**Finding a crystal with a chosen mean nearest-neighbour distance among crystals that contain zirconium**

Here 12 crystals that contain zirconium are checked one at a time for a mean nearest-neighbour distance of 2.23 Å, to within 0.01 Å, using PBEsol in VASP 6.6.1. The mean atomic mass of each candidate is known in advance and listed here.

```
candidate           mean atomic mass (u)
ZrHfN2 (I4_1/amd)                  74.43
Zr7N4O8 (P-1)                      43.29
ZrSiCN (P4/mmm)                    36.33
Zr3Ti2N5 (I4/mmm)                  43.94
MgZr2PbO6 (R3m)                    50.99
Zr4Nb2CN5 (Pm)                     52.73
ZrSn3S8 (R-3m)                     58.65
Li7ZrO6 (R3)                       16.84
ZrTiNbN3 (P3m1)                    45.67
CaZrCuO4 (I4mm)                    36.98
BaSrZrPdO6 (F-43m)                 51.86
Ba3ZrHf2O9 (P-3m1)                 66.95
```

The choice is guided by earlier results for crystals that contain zirconium. There, crystals with a higher mean atomic mass mostly had a larger mean nearest-neighbour distance.

Candidate one is ZrTiNbN3, which gives 2.17 Å. Since the result is too low, we turn to MgZr2PbO6, which has a higher mean atomic mass (50.99 u). It gives 2.04 Å. This time the mean atomic mass misled, and the result for MgZr2PbO6 moved away from the target. The search goes on. Since the result is too low, we turn to Ba3ZrHf2O9, which has a higher mean atomic mass (66.95 u). It gives 2.25 Å. Drawing a straight line through the last two results, the target should lie near a mean atomic mass of 65.43 u. The closest remaining candidate is ZrSn3S8 (58.65 u), which gave 2.57 Å. With ZrSn3S8 the result moved further from the target, so the mean atomic mass is only a rough guide. We continue. Since the result is too high, we turn to BaSrZrPdO6, which has a lower mean atomic mass (51.86 u). It gives 2.16 Å. The linear estimate is a mean atomic mass of about 53.02 u. Zr4Nb2CN5, whose mean atomic mass is 52.73 u, comes nearest and gives 2.23 Å. That matches 2.23 Å within the tolerance, so this is our crystal.